**WO3 (Pbcn): biaxial strain in the (001) plane needed for a given minimum direct gap**

The biaxial strain in the (001) plane is sought at which the minimum direct gap of WO3 (Pbcn) comes to 2.050 eV, to within 0.002 eV. Runs use r2SCAN with the unnamed plane-wave code. The entries for this crystal cover -3, -2, -1 and 0 % and no other settings.

Starting at 0 %, the run gives 1.904 eV. Because the first run, at the end of the range, gave too low a value, all remaining candidates lie on one side. The next is -1 %, with a result of 2.000 eV.

Right direction, not far enough: the next run is at -2 %, giving 2.046 eV. Continuing in the same direction, the run at -3 % gives 2.051 eV. With this run the target of 2.050 eV is reached within the tolerance, after four runs in all.